The aim is to find the biaxial strain in the (001) plane that brings the volume per atom of NiPdGe2 (Pmn2_1) to 15.094 Å³, within a tolerance of 0.010 Å³. The calculations are carried out with r2SCAN in VASP 6.6.1. The accessible settings are limited to 0, +0.75, +1.5 and +2.25 %, and the answer is therefore confined to these values.

The first run, at 0 %, gave 14.810 Å³.

Since the value so far is too low and stretching a crystal usually gives it more volume, the search continued with +0.75 %. This run gave 14.903 Å³.

The last two results, joined by a straight line, indicate roughly +2.29 %. At +2.25 %, the closest setting, the result was 15.089 Å³.

The target is thus met within the tolerance, and the search concludes.